Which of the crystals of three elements has the wanted Young's modulus

Which of 12 crystals of three elements has a Young's modulus of 69.6 GPa, within 8.0 GPa? The Young's modulus is calculated with SevenNet-l3i5 in SevenNet, one candidate at a time.

The table below lists the volume per atom of every candidate, taken from earlier calculations.

```
candidate	volume per atom (Å³)
Mg2Ge3O8 (P6_3mc)	10.69
CoPdSi (P6_3/mmc)	12.44
TaCo2Rh (P4/mmm)	13.09
Ag3Pd3Sn2 (Pmm2)	17.68
K2Na3F5 (R-3m)	15.54
MgAlSi (P4/nmm)	18.16
Hf2CO (R-3m)	12.50
Mg2Pt3O8 (R-3m)	12.16
InFe6Si (R-3m)	12.51
ZrMoN2 (P-6m2)	11.33
Si4GeC5 (I-4)	10.86
TiMoN (C2)	12.15
```

The choice is guided by earlier results for crystals of three elements, in which a larger volume per atom mostly comes with a lower Young's modulus.

The first candidate is Si4GeC5, with a Young's modulus of 311.4 GPa. This is too high, so the next candidate should have a larger volume per atom: Ag3Pd3Sn2, with 17.68 Å³. It gives 67.6 GPa. The search is therefore complete after two runs, and this crystal is the answer.